We look for the pressure at which GaSe (P6_3/mmc) has a lattice parameter c of 15.6769 Å, within 0.0200 Å. The runs use PBE+D3(BJ) in GPAW 26.7.0. The search is limited to 0, 0.5, 1 and 1.5 GPa. Runs at other settings are not possible.

Starting at 0.5 GPa yields 15.8044 Å. So far the result is too high. We know that pressure usually shortens the lattice parameters. This points to 1.5 GPa, which gives 15.5735 Å.

The linear estimate is about 1.05 GPa. We use 1 GPa, the nearest setting, and obtain 15.6788 Å. The result meets the tolerance. We stop here.